Using the unnamed code and PBEsol, the maximum zone-centre phonon frequency without LO shift of 10 crystals of three elements is calculated candidate by candidate until one reaches 396.1 cm⁻¹ within 30.0 cm⁻¹. Earlier calculations give the following values of mean nearest-neighbour distance for the candidates.

| candidate | mean nearest-neighbour distance (Å) |
|---|---|
| SrSn2Sb2 (P-3m1) | 3.056 |
| Zr3CN (R3m) | 2.261 |
| Sc2AsSe (R-3m) | 2.683 |
| Al3CoRh (P3m1) | 2.454 |
| ZrCu2Si2 (I4/mmm) | 2.414 |
| InB2N3 (P3m1) | 1.623 |
| GaAl3As4 (Amm2) | 2.455 |
| ZnCd3Te4 (P3m1) | 2.742 |
| Si5SnC6 (P3m1) | 1.896 |
| Si5GeN8 (I-4) | 1.749 |

Here we rely on earlier results for crystals of three elements, in which a larger mean nearest-neighbour distance mostly goes together with a lower maximum zone-centre phonon frequency without LO shift. To start, we take SrSn2Sb2, which gives 127.9 cm⁻¹. As the value falls short of the target, the next candidate should have a smaller mean nearest-neighbour distance. This is ZnCd3Te4, at 2.742 Å, which gives 180.3 cm⁻¹. Too low, then. Next is GaAl3As4, whose mean nearest-neighbour distance of 2.455 Å is smaller, and it yields 376.1 cm⁻¹. Here we have found the crystal in question, and no further run is needed.